GaIn3Te2Se2 (P3m1) with the strain along [1-100] under uniaxial stress varied to match a required band gap

Task: find the strain along [1-100] under uniaxial stress that gave GaIn3Te2Se2 (P3m1) a band gap of 0.259 eV, to within 0.010 eV. The calculations were done with PBE+D3(BJ) in GPAW. Runs could be carried out only at -4.5, -3, -1.5 and 0 %, so the search was restricted to these settings.

We began at 0 % and obtained 0.164 eV. With the first run at the end of the available range and its result too low, every remaining candidate lay on one side. We took -1.5 % next and obtained 0.257 eV. The result was close enough to 0.259 eV, within the tolerance, and the search stopped here.